# CrCo2Pd3O6 (C2/m) and the biaxial strain in the (001) plane needed for a target strain normal to the plane

This search asks which biaxial strain in the (001) plane gives CrCo2Pd3O6 (C2/m) a strain normal to the plane of -0.9 %, to within 0.1 %. Each step is a PBEsol calculation in the unnamed code. Each candidate setting must come from this list: -1.5, -0.75, +0.75 and +1.5 %.

Starting at -0.75 %, we get 0.4 %. The value so far is too high. Since a crystal that is stretched in a plane usually gets thinner across it, the next run moves to +0.75 %, which gives -0.4 %.

A linear estimate places the target around +1.69 %. We take the nearest setting, +1.5 %, and obtain -0.9 %. This one is within the tolerance, and the search finishes.